Selection among crystals of space group P4/mmm by c-axis phonon-limited resistivity at 300 K

Candidates are calculated one after another until one has a c-axis phonon-limited resistivity at 300 K of 15.4 μΩ cm, within 1.0 μΩ cm. The pool holds 14 crystals of space group P4/mmm. The method is r2SCAN in the unnamed code.

The following table shows the Drude plasma energy for each candidate. The values come from earlier calculations.

\begin{tabular}{lr}
\hline
candidate & Drude plasma energy (eV) \\
\hline
NbPtRh2 & 4.854 \\
Cu5Ag & 8.736 \\
Ta2RuW & 4.129 \\
TaAl2Cu & 5.114 \\
ZnPt & 7.586 \\
HfTiC2 & 3.619 \\
TiAl & 4.983 \\
PtRh & 9.127 \\
In4CuAu & 7.448 \\
Nb3In & 3.873 \\
Al3Co2Ru & 4.460 \\
AuPd & 6.558 \\
V3W & 7.445 \\
ZrHfN2 & 9.108 \\
\hline
\end{tabular}

Among crystals of space group P4/mmm, a higher Drude plasma energy mostly goes with a lower c-axis phonon-limited resistivity at 300 K. This rule comes from earlier results. It is used to pick the next candidate.

The first candidate is HfTiC2. Its c-axis phonon-limited resistivity at 300 K comes out as 17.5 μΩ cm.

The value is too high. The search moves to a higher Drude plasma energy. For Nb3In, with 3.873 eV, the result is 45.7 μΩ cm.

The step to Nb3In went the wrong way. The rule of thumb does not always hold. The Drude plasma energy is one factor among others. Since the value is too high, the search moves to ZrHfN2, whose Drude plasma energy is higher at 9.108 eV. Its result is 14.9 μΩ cm.

This crystal is the one that was looked for.